Here's a search for the share of P replaced by As at which AlInP2 (P-4m2) has a lattice parameter c of 5.7887 Å (tolerance 0.0100 Å). All runs are PBE, done in the unnamed code. We can only run at 0, 25, 50, 75 and 100 %, which means the closest match among those is the best we can report.

Starting at 0 %, the result is 5.7340 Å. Since the first run used an extreme setting and its value was too low, the search can only move one way from there. The next run, with 25 %, gave 5.7876 Å. That's within the tolerance, so the search is done.